At which share of N replaced by P does the lattice parameter c of BN (wurtzite) reach 4.674 Å, within 0.060 Å? We answer this with MACE-MPA-0 calculations in MACE 0.3.16. The settings you can choose from are 0, 25, 50 and 100 %, and nothing in between can be run.

At 50 %, the first calculation gives 4.821 Å. The value lies above the target, and one run alone does not show the direction. So we also calculate at 0 % and get 4.185 Å. Since the results at 0 % and 50 % bracket the target, we try 25 %, which lies between them, and get 4.643 Å. We are within the tolerance now, so the search stops here after three runs. By interpolation, the setting for exactly 4.674 Å is about 29.4 %.